### Exercise: setting the minimum direct gap of H2C7S6 (P-1) by changing the pressure

At which pressure does the minimum direct gap of H2C7S6 (P-1) reach 1.481 eV, within 0.030 eV? We answer this with HSE06+D3 calculations in VASP 6.6.1. You can only run the calculation at the following settings: 0, 2, 4 and 6 GPa.

At 0 GPa, the first calculation gives 2.158 eV.

Our first run sat at the end of the range of settings, and its value came out too high. Only settings on one side remain, so we try 2 GPa next, which gives 1.814 eV.

Fitting a straight line through the last two runs gives about 3.9 GPa for the target. The next run is therefore at 4 GPa, the nearest available setting, and gives 1.627 eV.

The linear estimate from the last two runs is about 5.6 GPa. Of the available settings, 6 GPa is nearest. It gives 1.486 eV.

That is close enough: 6 GPa gives 1.486 eV, within the tolerance. The search is finished after four runs.

The table gives the complete set of runs described above, from first to last.

```
pressure (GPa)  minimum direct gap (eV)
0                                 2.158
2                                 1.814
4                                 1.627
6                                 1.486
```